At which biaxial strain in the (010) plane does the strain normal to the plane of Hf2Ti3B2C3 (Cm) reach 0.24 %, within 0.05 %? We answer this with PET-OMat-S calculations in UPET. Keep in mind that runs are possible only at -1, -0.5, +0.5 and +1 %.

At +0.5 %, the starting point, the result is −0.25 %. The value so far is too low. Since a crystal that is stretched in a plane usually gets thinner across it, the next run uses −1 %, which gives 0.52 %.

Fitting a straight line through the last two results gives about −0.45 %. The next run is at −0.5 %, as close as we can get, and it gives 0.27 %. Since this lies within the tolerance, we stop here.